The target was a strain normal to the plane of 2.138 % for LaPt3B (P6/mmm), with a tolerance of 0.300 %, and the setting to find was the biaxial strain in the (0001) plane. All runs used r2SCAN in GPAW 26.7.0. Runs were possible at -1.6, -0.8, +0.8 and +1.6 % and at no other settings.

I started at +0.8 %, which gave −1.222 %. With the result too low, I used the fact that a crystal that is stretched in a plane usually gets thinner across it to pick the side of the next step. −1.6 % gave 2.346 %. Since that was close enough to 2.138 %, no further runs were needed. Between the runs, an interpolation put the exact value of 2.138 % at around −1.460 %.